In this section I look among 8 crystals that contain gallium for one whose Debye temperature is 269.87 K, to within 4.00 K. Each candidate was calculated in turn with PET-OMAD-S, using UPET.

The candidates and their known mean atomic masses are as follows.

```
candidate            mean atomic mass (u)
Ga5Bi3P2 (Imm2)                       104
Sc2GaCu3O6 (C2/m)                      37
Al3Ga2BAs6 (P3m1)                      57
Al3Ga2BSb6 (P3m1)                      80
GaCuSiSe4 (I-4)                        68
GaInP2 (P-4m2)                         62
Al5GaIn6As2P10 (P1)                    56
Al2Ga2InSb4As (C2)                     87
```

To choose among the candidates, I rely on a trend seen in earlier results for crystals that contain gallium: where the mean atomic mass is higher, the Debye temperature is mostly lower. The search starts with Al2Ga2InSb4As. Its Debye temperature is 244.65 K. The result is below the target. Moving to a lower mean atomic mass, I took Al3Ga2BSb6, at 80 u, which gives 267.33 K. This is the crystal I was looking for, so the search ends here, after two runs.